We want the biaxial strain in the (001) plane that brings the volume per atom of ZnSnAsP (I2_12_12_1) to 24.46 Å³, with a tolerance of 0.05 Å³. To find it, we run calculations with PBE in VASP 6.6.1 at several settings. The available settings are limited to -2, -1, 0, +1 and +2 %.

At 0 %, the first calculation gives 24.72 Å³.
The current value is too high, and stretching a crystal usually gives it more volume. Both together point to −1 % as the next setting. Running it gives 24.45 Å³.
That is close enough to the target of 24.46 Å³, and we can stop.
Interpolated between the calculated points, the exact value of 24.46 Å³ falls near −0.96 %.